I want the strain along [100] under uniaxial stress at which SrIn2Ag (P4/mmm) has a Fermi velocity of 7.67 ×10⁵ m/s, to within 0.04 ×10⁵ m/s. The runs are r2SCAN calculations in the unnamed code. I did not relax the structures with the method used for these numbers. They were relaxed with PBEsol first. Runs are possible at -1.5, 0, +1.5 and +3 % only, so I have to work with those points.

First run at 0 %: 7.57 ×10⁵ m/s.

Too low, and the direction is unknown after one run. Second run at −1.5 %: 7.79 ×10⁵ m/s.

Between −1.5 % and 0 % there is no further setting to try. Their results bracket 7.67 ×10⁵ m/s, but neither falls within the tolerance. I note 0 % as the closest, with 7.57 ×10⁵ m/s, and a linear estimate of about −0.7 % for where 7.67 ×10⁵ m/s would be reached.